Task: find which of 12 crystals of three elements has a minimum direct gap of 2.7 eV within 0.1 eV, calculating the minimum direct gap with revPBE+D3 in SIESTA 5.4.2 for one candidate at a time. The geometries come from an earlier relaxation with PBE. Already available for all candidates is the mean atomic mass:

| candidate | mean atomic mass (u) |
|---|---|
| BaZnO2 (P3_121) | 59 |
| GaAlSb2 (Cm) | 85 |
| Cd5Se2S3 (R3m) | 82 |
| GaAlP2 (Cm) | 40 |
| LiPS3 (C2/m) | 27 |
| GaAlN2 (P3m1) | 31 |
| GeSnO4 (P2_1/c) | 43 |
| GaAlAs2 (Cm) | 62 |
| ZnSiSb2 (I-42d) | 84 |
| GaAlN2 (Cm) | 31 |
| AlGa5As6 (Cm) | 69 |
| GeSnO4 (Pmn2_1) | 43 |

Guide: for crystals of three elements, earlier results show a smaller minimum direct gap mostly where the mean atomic mass is higher. For GaAlSb2, tried first, the minimum direct gap comes out at 0.5 eV. The result is too low. GaAlN2 (P3m1), with the lower mean atomic mass of 31 u, follows and gives 2.7 eV. This matches 2.7 eV within the tolerance, so this crystal is the one looked for.